Which of 14 crystals that contain phosphorus has a maximum zone-centre phonon frequency without LO shift of 3119 cm⁻¹, within 50 cm⁻¹? I calculated the maximum zone-centre phonon frequency without LO shift with rVV10 in the unnamed plane-wave code, one candidate at a time. I start from the mean nearest-neighbour distances obtained in earlier calculations, which the table below gives for each candidate.

```
candidate,structure,mean nearest-neighbour distance (Å)
As3PTe6,Pm,2.738
GaAsP2Se6,R3,2.389
B3PN2,P6_3/mmc,1.619
GaAsP2S6,R3,2.218
CdPbPF,P4/nmm,2.659
PTeS2,P1,2.242
AlBPN,P-6m2,1.834
GaB2PN2,Cm,1.613
MnFePBr,Pmm2,2.339
InB2PN2,Cm,1.649
AlB2PN2,Cm,1.602
FePS3,C2/m,2.138
PH20C20S12O4F6,P-1,1.338
PTeI,P3m1,2.847
```

I relied on a trend seen in earlier results for crystals that contain phosphorus: where the mean nearest-neighbour distance is larger, the maximum zone-centre phonon frequency without LO shift mostly falls.

A first run for PTeI gives 283 cm⁻¹. Since the result is too low, the next candidate has a smaller mean nearest-neighbour distance. I chose AlB2PN2 (1.602 Å), which gives 1156 cm⁻¹. Too low, so I looked for a smaller mean nearest-neighbour distance and took PH20C20S12O4F6 (1.338 Å). The result is 3086 cm⁻¹. This crystal is the one I was looking for.